### Dependence of the volume per atom of InGaZnO4 (R3m) on strain along [11-20] under uniaxial stress

This section locates, by HSE06 calculations in the unnamed code, the strain along [11-20] under uniaxial stress for which the volume per atom of InGaZnO4 (R3m) equals 11.531 Å³ within 0.009 Å³. Calculations are available only at -4.5, -3, -1.5 and 0 %.

The first run, at -4.5 %, gives 11.468 Å³. It is known that stretching a crystal usually gives it more volume. As the result was too low, the search moved to -1.5 % and obtained 11.598 Å³. A straight line through the two most recent points meets the target near -3.0 %. The run at -3 %, the nearest possible setting, yields 11.536 Å³. This result lies within the tolerance, which ends the search after three runs.